Target: a density of 9.275 g/cm³ for Cu (fcc), within 0.008 g/cm³. I vary the biaxial strain in the (001) plane and calculate with r2SCAN, using the unnamed code. My choice is limited to -1.6, -0.8, 0, +0.8 and +1.6 %.

I begin with 0 % and get 9.232 g/cm³. So far the result is too low. I know that stretching a crystal usually lowers its density. That points to -0.8 %, and there I got 9.272 g/cm³. This is close enough to 9.275 g/cm³. The search ends after two runs.